Which pressure brings Ta2O5 (C2/c) to the wanted lattice parameter b

The question was at which pressure the lattice parameter b of Ta2O5 (C2/c) reaches 4.77 Å, within 0.01 Å. I answered it with PBEsol calculations in VASP 6.6.1. Runs are possible at 0, 3, 6 and 9 GPa and at no setting in between.

At 6 GPa, the first result was 4.80 Å. With the current value too high, and given that pressure usually shortens the lattice parameters, the sensible next step was 9 GPa. It produced 4.77 Å. Since that falls inside the tolerance, no further runs were needed. In total it took two runs.